# Finding a crystal with a chosen volume per atom among crystals of three elements

I want to find, among 13 crystals of three elements, one with a volume per atom of 14.55 Å³, within 0.90 Å³. I compute the candidates one after another with PBEsol in Quantum ESPRESSO. For every candidate I already have the mean atomic mass:

```json
[
  {"candidate": "TaNb2P3", "structure": "Fdd2", "mean atomic mass (u)": 77},
  {"candidate": "Ba3PbSe4", "structure": "Pm-3m", "mean atomic mass (u)": 117},
  {"candidate": "V2NiO6", "structure": "C2/m", "mean atomic mass (u)": 29},
  {"candidate": "MgSiN2", "structure": "R3m", "mean atomic mass (u)": 20},
  {"candidate": "TiNi4W", "structure": "C2/m", "mean atomic mass (u)": 78},
  {"candidate": "AlCo2Ru", "structure": "Heusler", "mean atomic mass (u)": 61},
  {"candidate": "MnSeO3", "structure": "Pnma", "mean atomic mass (u)": 36},
  {"candidate": "MgSc2S4", "structure": "spinel", "mean atomic mass (u)": 35},
  {"candidate": "Be3CdTe4", "structure": "Cm", "mean atomic mass (u)": 81},
  {"candidate": "Ti2InN", "structure": "P6_3/mmc", "mean atomic mass (u)": 56},
  {"candidate": "InTlBi2", "structure": "P3m1", "mean atomic mass (u)": 184},
  {"candidate": "GeSn3C2", "structure": "P3m1", "mean atomic mass (u)": 75},
  {"candidate": "Fe2SiSn", "structure": "P-6m2", "mean atomic mass (u)": 65}
]
```

Among crystals of three elements, a higher mean atomic mass has mostly gone with a larger volume per atom in earlier results. I let this guide my choice.

Run 1: Ba3PbSe4, with a volume per atom of 33.65 Å³. Since the result exceeds the target, I choose MgSiN2, with a lower mean atomic mass of 20 u. It yields 10.84 Å³. The linear estimate points to a mean atomic mass of about 36 u. I take MnSeO3, whose mean atomic mass of 36 u is nearest among the remaining ones, and get 12.01 Å³. From a straight line through the previous two points, I expect the target at a mean atomic mass of roughly 71 u. I calculate GeSn3C2 (75 u), the nearest one left, and obtain 19.49 Å³. Drawing a straight line through the last two results gives a mean atomic mass of about 49 u for the target. Of those left, Ti2InN is closest, at 56 u. The result is 14.01 Å³. That matches the target of 14.55 Å³ within the tolerance, and I stop after five runs.